**Tuning the volume per atom of YNi2B2C (I4/mmm) by biaxial strain in the (110) plane**

For YNi2B2C (I4/mmm), the aim is a volume per atom of 11.18 Å³ within 0.05 Å³, reached by varying the biaxial strain in the (110) plane. The runs use MACE-MPA-0 in MACE 0.3.16. Calculations are available only at the settings -1.5, 0, +1.5 and +3 %.

Starting at 0 %, the calculation returns 10.84 Å³.

Physical reasoning fixes the next step. The present value is too low, and stretching a crystal usually gives it more volume, so the search continues with +1.5 %, giving 11.07 Å³.

The value moved toward the target without reaching it, and the search continues further at +3 %, which gives 11.32 Å³.

The search concludes without success. The target of 11.18 Å³ lies between the values for the adjacent settings +1.5 % and +3 %, and both miss it by more than the tolerance. The closer value, 11.07 Å³, belongs to +1.5 %. A linear estimate puts the required setting at about +2.2 %.

The table below collects the runs described above in chronological order.

```
strain (%)  volume per atom (Å³)
0                          10.84
1.5                        11.07
3                          11.32
```